**A crystal with a chosen defect formation energy among gallium vacancies**

The task is to find which of 15 gallium vacancies has a defect formation energy of 6.349 eV, to within 0.300 eV. We work through the candidates one by one. The calculations use PET-OMat-S in UPET.

The table below lists the outward shift of the neighbours of each candidate. These values come from earlier calculations.

```
candidate	crystal structure	defect	mean outward shift of neighbours (Å)
AlGa3In2N6	Pm	Ga vacancy (site 2 of 3), cell of 23 atoms	0.2
GaS	–	Ga vacancy, sheet, cell of 35 atoms	-0.3
Ga2S3	Cc	Ga vacancy (site 1 of 2), cell of 29 atoms	-0.3
YGa2	P6/mmm	Ga vacancy, cell of 23 atoms	-0.2
SrGa2NiPt	P4/nmm	Ga vacancy (4-fold site), cell of 29 atoms	0.1
AlGaO3	R3m	Ga vacancy (6-fold site), cell of 39 atoms	0.2
GaAlN2	P3m1	Ga vacancy, cell of 35 atoms	0.2
Ga3InSb2As2	Pmm2	Ga vacancy (site 1 of 2), cell of 31 atoms	-0.3
Ga3In2As3P2	Cm	Ga vacancy (next to 2 As and 2 P), cell of 29 atoms	-0.2
Ga2CdS4	I-4	Ga vacancy (site 2 of 2), cell of 34 atoms	0.0
Ga4Sb3As	R3m	Ga vacancy (site 3 of 4), cell of 31 atoms	-0.3
AlGa4PN4	R3m	Ga vacancy (site 1 of 4), cell of 29 atoms	0.0
AlGa3AsP3	R3m	Ga vacancy, cell of 31 atoms	-0.2
Ga6SbAs2P3	P3m1	Ga vacancy (next to 4 P), cell of 35 atoms	-0.1
AlGaInN3	Cm	Ga vacancy (site 2 of 2), cell of 35 atoms	0.2
```

The choice was guided by earlier results for gallium vacancies. In that group, those with a larger outward shift of the neighbours mostly have a higher defect formation energy.

The first candidate is the Ga vacancy in AlGa4PN4. Its defect formation energy comes out as 0.044 eV. Since the result is too low, we look for a larger outward shift of the neighbours. The Ga vacancy in AlGa3In2N6 has 0.2 Å. Its result is 6.471 eV. This is within the tolerance of the target. So this is the crystal we were looking for.